Runs with PET-MAD-S 1.6 in UPET are made on 10 crystals of space group P-6, one candidate at a time, to find one with a maximum zone-centre phonon frequency without LO shift of 708.9 cm⁻¹ to within 20.0 cm⁻¹.

The table below gives the bulk modulus of every candidate, taken from earlier calculations.

| candidate | bulk modulus (GPa) |
|---|---|
| TaVC2 | 241.5 |
| SrTiZn6Ge3 | 78.4 |
| Ca3Ag3SbP2 | 61.9 |
| Pd6Si2Ge | 164.2 |
| La2Br3F3 | 57.7 |
| Ca3Ag3BiP2 | 58.9 |
| Hf3Ru3As2P | 183.1 |
| La2Br3Cl3 | 33.3 |
| La2I3Br3 | 27.3 |
| Pd6SiGe2 | 156.3 |

Among crystals of space group P-6, a higher bulk modulus has mostly gone with a higher maximum zone-centre phonon frequency without LO shift in earlier results. The search uses this as a guide.

We begin with SrTiZn6Ge3. Its maximum zone-centre phonon frequency without LO shift is calculated as 230.6 cm⁻¹. Below target, hence a candidate with a higher bulk modulus: TaVC2, with 241.5 GPa, giving 801.4 cm⁻¹. Since that is too high, Hf3Ru3As2P is run next for its lower bulk modulus (183.1 GPa). It gives 343.7 cm⁻¹. No match found over three runs. The search rule, taken with the results to date, points to a bulk modulus between 183.1 GPa and 241.5 GPa for the crystal we are after. None of the candidates not yet tried lies in that interval. The closest was TaVC2, at 801.4 cm⁻¹.